Calculations with MACE-MPA-0+D3(BJ) in MACE were used to find the share of P replaced by As at which GaIn3P4 (Amm2) has a Poisson's ratio of 0.3278, within 0.0003. Only 0, 25, 50, 75 and 100 % are available as settings for these runs.

The search was started at 0 %, where 0.3123 was obtained. Since the first run already used an extreme setting and its value came out too low, the search could only continue in one direction. The next run was made at 25 %, which gave 0.3210. By a linear estimate through the last two runs, about 45 % would be needed. At 50 %, the nearest setting available, 0.3278 was obtained. This agrees with the target of 0.3278 within the tolerance. In total, three runs were made.